The question is which biaxial strain in the (010) plane gives YScAlN3 (Imm2) a minimum direct gap of 1.12 eV, with a tolerance of 0.01 eV. Runs with PBEsol in VASP 6.6.1 settle it. The setting must come from the list -3, -2, -1 and 0 %, as these are the only values at which a run is possible.

We start the search at 0 %, which gives 1.02 eV.

The search begins at one end of the available settings. The result lies below the target, which points the search inward. The run with −2 % follows and gives 1.11 eV.

With this value inside the tolerance, the search stops. It takes two runs in all.